Calculations with PBE+D3 in CP2K 2026.2 are carried out at several values of the biaxial strain in the (001) plane until the volume per atom of SrSbP (P4/nmm) lies within 0.060 Å³ of 29.942 Å³. Results can be obtained at 0, +0.8, +1.6 and +2.4 % and at no other setting.

The initial run is made at +0.8 % and gives 29.532 Å³. The last value was too low, and stretching a crystal usually gives it more volume. Accordingly, +2.4 % is tried next and yields 30.382 Å³. Linear estimation from the last two runs suggests +1.57 %. Taking the nearest available setting, +1.6 %, one obtains 29.954 Å³. This falls within the tolerance of the target, so the search ends.

The following table gives every run, in the sequence in which it was performed.

```
strain (%)  volume per atom (Å³)
0.8                       29.532
2.4                       30.382
1.6                       29.954
```